Adjusting biaxial strain in the (010) plane to reach a given mean nearest-neighbour distance in Al4W (Cm)

Goal: a mean nearest-neighbour distance of 2.636 Å for Al4W (Cm), within 0.001 Å, set by biaxial strain in the (010) plane. All runs are PBE calculations in VASP 6.6.1. Only the following settings are available for runs: -1, -0.5, 0, +0.5 and +1 %.

Starting at 0 % gives 2.627 Å. The current value is too low, and stretching a crystal usually moves its atoms apart. The search therefore moves to +1 %. The result there is 2.636 Å. That meets the target within the tolerance. The search stops here after two runs.